The task: among 8 films with (11-20) faces that contain arsenic, find one with an electron affinity of 3.86 eV, within 0.02 eV. Each candidate is calculated in turn with PBE+D3(BJ) in SIESTA. All structures come from an earlier relaxation with PBEsol. Below is the band gap of each candidate, taken from earlier calculations.

| candidate | crystal structure | film | band gap (eV) |
|---|---|---|---|
| Al2GaIn2As5(11-20) | R3m | 8.3 Å | 1.2 |
| Al4Ga2Sb3As3(11-20) | – | 9 Å, As at the surface | 0.9 |
| Cd2AsBr(11-20) | P3m1 | 8.9 Å | 1.0 |
| In2AsP(11-20) | R3m | 8.5 Å | 1.2 |
| GaAlAs2(11-20) | P3m1 | 4.0 Å | 2.0 |
| Al5Sb4As(11-20) | R3m | 8.6 Å | 0.8 |
| Ga2AsP(11-20) | P3m1 | 3.9 Å | 1.9 |
| Al2Ga3Sb2As3(11-20) | R3m | 8.3 Å | 0.9 |

For films with (11-20) faces that contain arsenic, earlier results help. When the band gap is larger, the electron affinity is mostly smaller. The choice follows this trend.

1. First up: Cd2AsBr(11-20), with an electron affinity of 4.15 eV.
2. That is too high. So a crystal with a larger band gap comes next: Ga2AsP(11-20), whose band gap is 1.9 eV. It gives 3.63 eV.
3. Below target, so the search turns to a smaller band gap. Al2GaIn2As5(11-20) has 1.2 eV and gives 3.87 eV.

The result matches 3.86 eV within the tolerance. The search among the crystals stops here.